Among 11 crystals that contain carbon, I looked for one with a transverse speed of sound of 5.32 km/s within 0.10 km/s, calculating the transverse speed of sound with PBE in CP2K 2026.2 for one candidate at a time.

I list below the mean atomic mass of each candidate, which is known in advance.

| candidate | mean atomic mass (u) |
|---|---|
| Hf2PC (P-3m1) | 100.0 |
| NbC (zinc blende) | 52.5 |
| Si4Ge3C (P-43m) | 42.8 |
| NbAlC2 (P4/mmm) | 36.0 |
| Ge2PbC3 (P3m1) | 64.7 |
| SiCO4 (F-43m) | 17.3 |
| SnC (zinc blende) | 65.4 |
| Ti4C3N (Pm-3m) | 30.2 |
| ZrSiCN (P4/mmm) | 36.3 |
| Ge5C3 (P-43m) | 49.9 |
| GeC7 (P-43m) | 19.6 |

For crystals that contain carbon, previous results indicate that the transverse speed of sound is mostly lower when the mean atomic mass is higher. This guided my selection. I started the search with GeC7, whose transverse speed of sound came out as 8.38 km/s. That is too high. Moving to a higher mean atomic mass, I calculated Ge2PbC3, whose mean atomic mass is 64.7 u, and found 3.69 km/s. Drawing a straight line through the two most recent points, I expect the target at a mean atomic mass of roughly 49.0 u. I therefore calculated Ge5C3, whose mean atomic mass of 49.9 u is the closest left, and obtained 4.12 km/s. With the result too low, I selected Ti4C3N, which has a lower mean atomic mass of 30.2 u. It yielded 6.24 km/s. A straight line through the last two results puts the target at a mean atomic mass of about 38.7 u. Of the remaining candidates, ZrSiCN comes closest, at 36.3 u, and it gave 5.28 km/s. This matches the target of 5.32 km/s within the tolerance, so the search ended here after five runs.